Screening crystals of space group R-3m that contain sulfur for a target maximum atomic spin moment

This study searches among 12 crystals of space group R-3m that contain sulfur for one with a maximum atomic spin moment of 3.089 μB, to within 0.200 μB, calculating candidates one by one with PBE in VASP. The table below gives the mean nearest-neighbour distance of each candidate, taken from earlier calculations.

| candidate | mean nearest-neighbour distance (Å) |
|---|---|
| NaDyS2 | 2.80 |
| MnCuS2 | 2.49 |
| Co2SO | 2.20 |
| Fe3Ru3S8 | 2.23 |
| LiDyS2 | 2.73 |
| EuZnS2 | 2.70 |
| MnS | 2.57 |
| MoSn3S8 | 2.51 |
| EuPbS2 | 2.96 |
| KDyS2 | 2.89 |
| Ni2SO | 2.21 |
| NaTiS2 | 2.58 |

In earlier results for crystals of space group R-3m that contain sulfur, candidates with a larger mean nearest-neighbour distance have mostly had a larger maximum atomic spin moment. This is used here to narrow the choice.

The first candidate is Co2SO, and its maximum atomic spin moment comes out as 1.947 μB. The result lies below the target, so the next choice is Fe3Ru3S8, with a larger mean nearest-neighbour distance of 2.23 Å. This gives 1.996 μB. To raise the value toward the target, we move to a larger mean nearest-neighbour distance with MnCuS2, whose mean nearest-neighbour distance is 2.49 Å. Its result is 3.864 μB. The closest that any computed crystal came was 3.864 μB, for MnCuS2. The earlier results and the search rule suggest that a crystal meeting the target of 3.089 μB would have a mean nearest-neighbour distance between 2.23 Å and 2.49 Å. As no untried candidate lies between these two values, the search ends at this point with no crystal found.